# The thickness of a film with (100) faces at which SiO2 (rutile) attains a specified mean nearest-neighbour distance

At which thickness of a film with (100) faces does the mean nearest-neighbour distance of SiO2 (rutile) reach 1.692 Å, within 0.002 Å? This is determined here through BKS calculations in LAMMPS. Only the settings 6.3, 10.6, 14.8 and 19 Å are accessible to the calculations.

A first calculation is made at 10.6 Å, with the result 1.716 Å. The value exceeds the target, and one run alone does not indicate the direction of change. A second run at 14.8 Å yields 1.727 Å.

Since the previous step was in the wrong direction, the search turns to 6.3 Å. The result is 1.693 Å. The value is sufficiently close to the target of 1.692 Å, and the search is complete after three runs.